# Setting the mean nearest-neighbour distance of LaTe (rock salt) through the share of Te replaced by P

For LaTe (rock salt), find the share of Te replaced by P that gives a mean nearest-neighbour distance of 3.0946 Å, within 0.0100 Å. Method PBEsol, program VASP 6.6.1. Only 0, 25, 50, 75 and 100 % are available as settings.

At 75 % the result is 3.0441 Å. Too low. A second run at 100 % shows which way to go. It gives 2.9880 Å. The last two points, joined by a straight line, give about 52 %. Closest available is 50 %, giving 3.0939 Å. This is within tolerance, and the search ends after three runs.